### Nitrogen-doped crystals: selection by maximum gap near the Fermi level

Which of 11 nitrogen-doped crystals has a maximum gap near the Fermi level of 1.78 eV, within 0.10 eV? To answer this, the maximum gap near the Fermi level is calculated for one candidate at a time with PBEsol in the unnamed plane-wave code.

Known from earlier calculations, the change in volume per atom of the candidates is as follows.

```
candidate,crystal structure,defect,change in volume (%)
Sr2ZrHfO6,I4/m,"N-doped, cell of 40 atoms",0.5
MgZnO2,R-3m,"N-doped, −1.5% biaxial strain in the (0001) plane, cell of 52 atoms",0.2
CaC2,C2/m,"N-doped, cell of 24 atoms",-1.5
SiGeO4,C2,"N-doped, cell of 36 atoms",0.4
MgSc2GeO6,P2_1/c,"N-doped, cell of 40 atoms",0.8
AlHO2,Pa-3,"N-doped, cell of 32 atoms",1.2
Na2GaCoO4,C2/m,"N-doped, cell of 32 atoms",0.5
CaCO3,R-3c,"N-doped, cell of 40 atoms",0.6
Al2Ga2As3P,P-4m2,"N-doped, cell of 32 atoms",-4.1
LiNbO3,R3c,"N-doped, cell of 40 atoms",0.5
ZrHf2TiO8,C222,"N-doped, cell of 48 atoms",0.3
```

For nitrogen-doped crystals, earlier results indicate that the maximum gap near the Fermi level is mostly larger where the change in volume per atom is larger. This trend guides the choice. As a starting point, N-doped AlHO2 is calculated, giving a maximum gap near the Fermi level of 4.11 eV. Too high a result leads to N-doped CaC2, a candidate with a smaller change in volume per atom (-1.5 %). The calculation gives 1.75 eV. The result matches the target of 1.78 eV within the tolerance, so this is the crystal that was looked for.